The problem is to find which of 11 crystals that contain titanium has an elastic constant C11 of 150.06 GPa, within 20.00 GPa. The elastic constant C11 is calculated with PBEsol in Quantum ESPRESSO, for one candidate at a time.

The mean nearest-neighbour distance of each candidate is known from earlier calculations and is listed in the following table.

```
candidate     structure  mean nearest-neighbour distance (Å)
Ti3InC            Pm-3m                               2.2728
TiTa2CN2          P-6m2                               2.1906
Ba2TiMnO6         Fm-3m                               2.1093
TiTaCu2         Heusler                               2.6444
TiAl          NiAs type                               2.8306
TiWC2            P4/mmm                               2.1440
Ti2Co      antifluorite                               2.4779
TiSiC2             P3m1                               1.9120
TiNbMo2         Heusler                               2.7365
TiMoN              P3m1                               2.0646
TiAu             P4/nmm                               2.7012
```

The choice is guided by a tendency seen in earlier results for crystals that contain titanium: a larger mean nearest-neighbour distance mostly goes with a lower elastic constant C11.

1. We begin with Ti3InC, for which the calculation gives 321.98 GPa.
2. The result exceeds the target. We therefore turn to TiTaCu2, whose mean nearest-neighbour distance is larger at 2.6444 Å, and obtain 189.65 GPa.
3. Assuming a straight-line relation between the last two results, we arrive at a mean nearest-neighbour distance of about 2.7556 Å. Taking TiNbMo2, at 2.7365 Å the nearest remaining, we find 309.73 GPa.
4. The result for TiNbMo2 has moved away from the target, contrary to the rule of thumb. Evidently the mean nearest-neighbour distance is not all that determines the outcome. The search continues. As the result is too high, we proceed to TiAl, whose mean nearest-neighbour distance of 2.8306 Å is larger. The calculation gives 138.65 GPa.

This meets the requirement, and the search is complete after four runs.